Suppose we need a crystal with an effective electron mass of 0.40 mₑ, within 0.02 mₑ, from a set of 8 crystals that contain carbon. Calculations with optB88-vdW in CP2K are done for one candidate after another. These calculations start from structures previously relaxed with PBE.

The table below lists the band gap of each candidate, taken from earlier calculations.

| candidate | band gap (eV) |
|---|---|
| LuMgAlC2 (P-4m2) | 0.447 |
| HfSi4C5 (P3m1) | 1.145 |
| LuZnAlC2 (P-4m2) | 0.675 |
| TiSiC2 (P6_3mc) | 1.231 |
| LuAlCdC2 (P-4m2) | 0.825 |
| Si4SnC5 (R3m) | 0.722 |
| Si4GeC5 (R3m) | 1.607 |
| LuAlHgC2 (P-4m2) | 0.368 |

The choice is guided by a trend seen in earlier results for crystals that contain carbon: a larger band gap mostly comes with a larger effective electron mass.

The search opens with HfSi4C5, whose effective electron mass is 0.82 mₑ. This is too high, so we turn to a crystal with a smaller band gap: LuAlHgC2, with 0.368 eV. It gives 0.19 mₑ. A linear estimate from the last two results suggests a band gap near 0.627 eV. The closest remaining candidate is LuZnAlC2, at 0.675 eV, which yields 0.44 mₑ. The result is too high. Following the rule of thumb, we pick LuMgAlC2, which has a smaller band gap of 0.447 eV, and obtain 0.29 mₑ. Here the search comes to an end without success. According to the guiding rule and the values computed so far, the wanted crystal should have a band gap from 0.447 eV to 0.675 eV, but no untried candidate lies in that range. The nearest result was that of LuZnAlC2, 0.44 mₑ.